## Biaxial strain in the (100) plane required for a target density in Co2PdPtO4 (C2/m)

This entry documents a search for the biaxial strain in the (100) plane at which Co2PdPtO4 (C2/m) attains a density of 10.384 g/cm³ (tolerance 0.040 g/cm³), using PBEsol in VASP. Calculations are available only at the following settings: -3, -1.5, 0, +1.5 and +3 %.

The first run, at +3 %, gives 9.538 g/cm³. As stretching a crystal usually lowers its density, and the value obtained so far was too low, the search continued with 0 %. The result was 9.958 g/cm³. A straight line through the last two runs reaches the target at about -3.0 %. The nearest available setting is -3 %, which gives 10.406 g/cm³. With this result the target of 10.384 g/cm³ is met within the tolerance, and the search ends.